### Finding the right share of Pb replaced by Hf for a chosen lattice parameter c in PbO2 (rutile)

At which share of Pb replaced by Hf does the lattice parameter c of PbO2 (rutile) reach 3.265 Å, give or take 0.009 Å? Calculations with r2SCAN in the unnamed plane-wave code can answer that. Only 0, 25, 50, 75 and 100 % are available as settings for the runs.

A first calculation at 0 % yields 3.403 Å. The opening run sat at one end of the range of settings, and its value was too high. With only one direction left to explore, we move to 25 %, which produces 3.366 Å. A straight line through the last two runs reaches the target at about 93 %. The nearest available setting is 100 %, which gives 3.220 Å. On a straight line through the last two points, the target sits at about 77 %. The closest setting available is 75 %, with a result of 3.265 Å. This is close enough to the target of 3.265 Å, and the search stops.